For TaVS5 (Pm), we search for the pressure that gives a volume per atom of 20.052 Å³, within 0.100 Å³, using PBEsol as implemented in GPAW. We compute this quantity only at 0, 1.5, 3 and 6 GPa.

A first calculation at 1.5 GPa gives 19.462 Å³. The value so far is too low. Since pressure lowers the volume per atom, the next run uses 0 GPa, which gives 20.019 Å³. This run satisfies the tolerance and completes the search.